There are 8 crystals of space group P4mm to choose from. We look for one with a band gap of 2.61 eV, within 0.20 eV. The band gap is calculated with SCAN in VASP, one candidate at a time. Each candidate comes with a known mean atomic mass. Here are the values.

```
candidate  mean atomic mass (u)
CaHfO3                       53
AgNbO3                       50
CaTaNO2                      53
Hf2CdAg                     144
MgHfO3                       50
NbWSi2Ge2                    80
InCuSn                       99
SrHfO3                       63
```

Earlier data on crystals of space group P4mm help here. In these, the band gap is mostly smaller where the mean atomic mass is higher. This tells us which candidate to try.

1. The first candidate is NbWSi2Ge2. Its band gap comes out as 0.00 eV.
2. The result is below the target. The next candidate should have a lower mean atomic mass. We take MgHfO3, whose mean atomic mass is 50 u. It gives 2.68 eV.

This is the crystal we were looking for. The search stops here.